We want the biaxial strain in the (110) plane at which TlCuSe2 (I-42d) has a volume per atom of 23.845 Å³, with a tolerance of 0.030 Å³. Each run is an LDA calculation in GPAW 26.7.0. Runs can be done at -2.25, -1.5, -0.75 and 0 %, and at no other setting.

Run 1 is at 0 % and gives 24.223 Å³. The next run uses -1.5 % and gives 23.851 Å³. This choice follows from two facts: the value so far is too high, and stretching a crystal usually gives it more volume. This lies within the tolerance around the target, and the search is complete after two runs.